At which pressure does Ga3AlAs4 (Amm2) attain a lattice parameter c of 11.1753 Å (tolerance 0.0200 Å)? This is addressed with PBE calculations performed in VASP 6.6.1. Calculations are available only at the following settings: 0, 2, 4, 6 and 8 GPa.

The first run, at 0 GPa, gives 11.4729 Å. The current value is too high. Since pressure usually shortens the lattice parameters, the next run uses 2 GPa and gives 11.3582 Å. Taking the last two results as linear gives about 5.2 GPa for the target. The nearest available setting is 6 GPa, with 11.1705 Å. This lies within the tolerance, and the search ends.